At what biaxial strain in the (11-20) plane does the mean nearest-neighbour distance of ZnS (P6_3mc) reach 2.304 Å, within 0.002 Å? Calculations with r2SCAN in VASP answer this. Runs are possible only at -2.4, -1.2, 0, +1.2 and +2.4 %.

A first calculation at +1.2 % gives 2.340 Å. The result is too high, and stretching a crystal usually moves its atoms apart. So -1.2 % is the next setting. It yields 2.317 Å. A straight line through the last two results points to -2.6 %. The nearest setting we can use is -2.4 %. It gives 2.305 Å. The target is 2.304 Å, and this result lies within the tolerance. We stop here.